**Search over thickness of a film with (001) faces for a chosen mean nearest-neighbour distance of Y (fcc)**

The question for this entry: at which thickness of a film with (001) faces does the mean nearest-neighbour distance of Y (fcc) reach 3.30 Å, within 0.01 Å? We answer it with MEAM calculations in LAMMPS. Calculations can be done at 5, 10, 14.9 and 19.9 Å, and at no other setting.

We start at 14.9 Å and get 3.53 Å. That is too high, and a single run does not tell us which way to go, so we make a second run at 19.9 Å. It gives 3.55 Å. The value moved away from the target, so we switch sides and run at 10 Å. The result is 3.49 Å. Right direction, too small a step. So we continue to 5 Å and get 3.30 Å. That is close enough to 3.30 Å to count, so the search ends after four runs.

To keep the record complete, every run described above appears in the table below, earliest first.

```
thickness (Å)  mean nearest-neighbour distance (Å)
14.9                                          3.53
19.9                                          3.55
10                                            3.49
5                                             3.30
```